## Setting the Fermi velocity of PbTe (CsCl type) through the pressure

To find the pressure for which the Fermi velocity of PbTe (CsCl type) is 6.32 ×10⁵ m/s (within 0.05 ×10⁵ m/s), I ran a series of r2SCAN calculations in the unnamed plane-wave code. Only 0, 1.5, 3 and 4.5 GPa can be used as settings.

At 1.5 GPa, the first calculation yields 6.01 ×10⁵ m/s.

The result falls short of the target, but from one run I cannot tell whether to increase or decrease the setting. A second run at 4.5 GPa gives 6.63 ×10⁵ m/s.

A straight line through the last two runs reaches the target at about 3.0 GPa. The nearest available setting is 3 GPa, which gives 6.33 ×10⁵ m/s.

That is close enough to the target of 6.32 ×10⁵ m/s, and no further runs were needed.